We next determine the strain along [010] under uniaxial stress that gives TiTa2NbC4 (P2/m) a volume per atom of 11.031 Å³, within 0.009 Å³, through a series of MACE-MPA-0 calculations in MACE 0.3.16. Runs are available at -1.6, -0.8, 0, +0.8 and +1.6 % and at no other settings.

The first run, at 0 %, gives 10.988 Å³. The value so far is too low. Since stretching a crystal usually gives it more volume, the next run moved to +0.8 %, which gave 11.031 Å³. This is close enough to 11.031 Å³ to satisfy the tolerance, and the search stops at this point.